What share of Ba replaced by Sr gives Ba3PbO (Pm-3m) the wanted density

I search for the share of Ba replaced by Sr that gives Ba3PbO (Pm-3m) a density of 6.052 g/cm³ (tolerance 0.020 g/cm³), calculating with MACE-MPA-0 in MACE 0.3.16. My calculations are restricted to 0, 33.3, 66.7 and 100 %, so the answer has to come from those runs.

I start at 66.7 %, which gives 5.905 g/cm³. Too low. With a single run I cannot tell the direction, so I make a second run at 100 %, which gives 5.774 g/cm³. From a straight line through the last two runs the target should lie at about 29 %. At 33.3 %, the closest I can use, I get 6.048 g/cm³. That is inside the tolerance, and I need no further runs.